# A screen of crystals that contain strontium for a chosen Debye temperature

Among 10 crystals that contain strontium, we look for a Debye temperature of 303 K within 10 K. Candidates are run one after another with r2SCAN in VASP 6.6.1. From earlier calculations, the mean nearest-neighbour distance of every candidate is already known:

```
candidate    structure  mean nearest-neighbour distance (Å)
SrCaO2           P-3m1                                2.489
Sr3SnO           Pm-3m                                2.790
SrCdO2          P4/mmm                                2.464
SrGa2P2       P6_3/mmc                                2.570
SrCd2Bi2         P-3m1                                3.070
SrO        zinc blende                                2.424
Sr3AsBr3         Pm-3m                                3.128
Sr2FeBiO6        Fm-3m                                2.169
SrMg2Bi2         P-3m1                                3.047
SrO           P6_3/mmc                                2.471
```

The choice is guided by earlier results for crystals that contain strontium: where the mean nearest-neighbour distance is larger, the Debye temperature is mostly lower. We start with Sr2FeBiO6, which gives 475 K. The value lies above the target. Next is SrCaO2, whose mean nearest-neighbour distance of 2.489 Å is larger, and it gives 528 K. This run on SrCaO2 went the wrong way, showing that mean nearest-neighbour distance is not the only factor. We continue the search. With the result too high, we turn to SrCd2Bi2, which has a larger mean nearest-neighbour distance (3.070 Å). Result: 151 K. A linear estimate based on the last two results gives a mean nearest-neighbour distance of about 2.836 Å. Of the remaining crystals, Sr3SnO is closest at 2.790 Å, and its result is 313 K. That matches the target of 303 K, and the search among crystals stops here.